Finding the pressure that gives Si3SnO8 (Fmm2) a chosen effective electron mass

Calculations with PBE in GPAW are used to find the pressure at which the effective electron mass of Si3SnO8 (Fmm2) comes to 0.942 mₑ, within 0.006 mₑ. The choice is limited to 0, 1, 2, 3 and 4 GPa, since these are the only settings at which runs can be made.

The result of the first run, at 0 GPa, is 0.833 mₑ.

A result below the target from the first run, made at an extreme setting, leaves only one side of the range to explore. The search therefore moves to 2 GPa, where the value is 0.877 mₑ.

A straight line through the last two runs reaches the target at about 5.0 GPa. The nearest available setting is 4 GPa, which gives 0.944 mₑ.

The target, 0.942 mₑ, is reached within the tolerance, so the search ends.

The runs described so far are gathered below, listed in the order in which they were performed.

| pressure (GPa) | electron mass (mₑ) |
|---|---|
| 0 | 0.833 |
| 2 | 0.877 |
| 4 | 0.944 |